We want to find the pressure that brings the lattice parameter a of Li2CuCl3 (P-3m1) to 3.466 Å, within 0.009 Å. The lattice parameter a is calculated with WC, using SIESTA 5.4.2. Runs are possible at 0, 3, 6 and 9 GPa and at no other setting.

We start at 0 GPa, which gives 3.615 Å. With the result too high, the choice of the next setting follows from the fact that pressure usually shortens the lattice parameters. Running 6 GPa gives 3.484 Å. The result moved toward the target but did not reach it. Continuing in the same direction, the run at 9 GPa gives 3.437 Å. The target of 3.466 Å falls between the results of neighbouring settings 6 GPa and 9 GPa. Neither of these is within the tolerance, and there is no setting in between, so the search stops here. The closer of the two is 6 GPa, with 3.484 Å. On a straight line between the two results, 3.466 Å would be reached at about 7.1 GPa.